## Band gap search among crystals of three elements

Task: find which of 11 crystals of three elements has a band gap of 2.88 eV, within 0.20 eV. Band gap calculated one candidate at a time with r2SCAN in the unnamed plane-wave code. Mean atomic mass is available for every candidate:

| candidate | structure | mean atomic mass (u) |
|---|---|---|
| GaAlAs2 | R3m | 61.64 |
| Rb3AsF6 | Fm-3m | 44.53 |
| Al2SiO5 | Pnnm | 20.26 |
| CsBrF | I4/mmm | 77.27 |
| Ga3InAs4 | I-42m | 77.96 |
| ZrVOs3 | cubic perovskite | 142.57 |
| Cr2AlC | P6_3/mmc | 35.75 |
| GaInAs2 | P-4m2 | 83.60 |
| BiVO4 | I4_1/amd | 53.99 |
| Ba2SeO | R-3m | 92.41 |
| Ba2TiO4 | P4/mmm | 55.22 |

Earlier results for crystals of three elements show that a higher mean atomic mass mostly goes with a smaller band gap. This guides the choice of candidates here. Start with Ba2SeO: 2.10 eV. This is too low, so the next candidate has a lower mean atomic mass: CsBrF, with 77.27 u. It gives 2.88 eV. This is the crystal sought. Search closed.